### Adjustment of strain along [010] under uniaxial stress to obtain a given transverse strain in HfTiO4 (Pmmm)

The search described here concerns the strain along [010] under uniaxial stress at which the transverse strain of HfTiO4 (Pmmm) attains -0.18 %, allowing a deviation of 0.02 %. It relies on calculations with PBE, run in VASP 6.6.1. Only the settings -1.5, -0.75, +0.75 and +1.5 % are accessible to calculation.

At -0.75 %, the first run produces a value of 0.10 %. The result so far is too high. The relation that a crystal that is stretched in one direction usually shrinks across it determines the side on which the search continues, and the calculation at +1.5 % yields -0.18 %. The result is therefore close enough to the target of -0.18 %, and the search ends after two runs.